Finding the biaxial strain in the (10-10) plane that gives AuSn (NiAs type) the wanted Fermi velocity

We searched for the biaxial strain in the (10-10) plane that brings the Fermi velocity of AuSn (NiAs type) to 11.676 ×10⁵ m/s within 0.020 ×10⁵ m/s, calculating each setting with r2SCAN in VASP 6.6.1. The available runs are restricted to 0, +1, +2 and +3 %, and intermediate settings were not computed.

Starting at 0 %, we obtain 11.864 ×10⁵ m/s.

With the first run at an extreme setting giving too high a value, there was only one way to go, and +2 % was run next, giving 11.685 ×10⁵ m/s.

The target, 11.676 ×10⁵ m/s, is thus reached within the tolerance after two runs, and the search ends.